We want the share of Si replaced by Ge at which SiC (zinc blende) has a heat capacity at 300 K of 16.0 J/(K·mol of atoms), to within 0.1 J/(K·mol of atoms). To find it we run PET-OMAD-S in UPET 0.3.1 at several settings. Only 0, 25, 50, 75 and 100 % are available as settings for a run.

A first calculation at 25 % yields 14.5 J/(K·mol of atoms). That is too low, and a single run does not tell us which way to go, so we make a second run at 0 %. It gives 13.7 J/(K·mol of atoms).

The linear estimate from the two latest results is about 72 %. At 75 %, the nearest available setting, the result is 15.9 J/(K·mol of atoms). That is close enough to 16.0 J/(K·mol of atoms) to count, so the search ends after three runs.